We searched for the biaxial strain in the (0001) plane at which GaInP2 (P3m1) had a density of 4.72 g/cm³, allowing a deviation of 0.01 g/cm³. All runs used MACE-MPA-0+D3(BJ) in MACE. We could only run calculations at -4.5, -3, -1.5 and 0 %, so we limited the search to these settings.

At 0 %, the first calculation gave 4.43 g/cm³. At this point the value was too low. We knew that stretching a crystal usually lowers its density, so we chose -3 % as the next setting, on the side that this pointed to. It gave 4.62 g/cm³. From the last two points, a straight line gave about -4.6 % for the target. The nearest available setting was -4.5 %. It gave 4.72 g/cm³. This was within the tolerance, so the search stopped here.